Finding the biaxial strain in the (0001) plane at which Ge3Sn (P6_3mc) reaches a target strain normal to the plane

Calculations with GFN1-xTB in tblite were used to determine the biaxial strain in the (0001) plane at which Ge3Sn (P6_3mc) attains a strain normal to the plane of 0.489 %, within 0.070 %. Only the settings -1, -0.5, +0.5 and +1 % are accessible in the present set of runs.

We started at -1 %, which gives 0.652 %. At this stage the result was too high. It is known that a crystal that is stretched in a plane usually gets thinner across it, so -0.5 % was chosen next, giving 0.299 %. The search ended without a match. Although the target of 0.489 % falls between the results for -1 % and -0.5 %, which are adjacent settings, both lie outside the tolerance. Of the two, -1 % comes closest (0.652 %). A straight line between them reaches the target at roughly -0.77 %.